Objective: find the pressure at which the shortest interatomic distance of CdS (wurtzite) reaches 2.21 Å, within 0.02 Å. Method: r2SCAN calculations in the unnamed code. Only the settings -2, -1, 0, 1.8, 4.2, 9, 18, 30, 45 and 60 GPa can be run.

A first calculation at 0 GPa returns 2.54 Å.

Pressure usually brings the atoms closer together. With the value too high, this points to 9 GPa as the next setting. Result: 2.45 Å.

Drawing a straight line through the last two points puts the target near 33.0 GPa. The run at 30 GPa, the closest available setting, gives 2.28 Å.

The last two runs, joined by a straight line, give an estimate of about 38.6 GPa. The next run is at 45 GPa, the nearest setting available, and gives 2.22 Å.

This is within tolerance of the target, and the search ends.